We look for the pressure that gives Al2CoRu (P4/mmm) a volume per atom of 12.11 Å³, within 0.03 Å³. Each run is a PET-OMat-S calculation in UPET. Runs were possible at a fixed set of settings only. These were 0, 3, 6 and 9 GPa.

A first calculation at 3 GPa gives 12.45 Å³. The search tries 6 GPa next and gets 12.27 Å³. The reason for this choice is simple. The value was too high, and pressure lowers the volume per atom.

A straight line through the last two runs hits the target at about 8.7 GPa. The nearest available setting is 9 GPa. It gives 12.10 Å³. This is close enough to the target of 12.11 Å³. The search stops after three runs.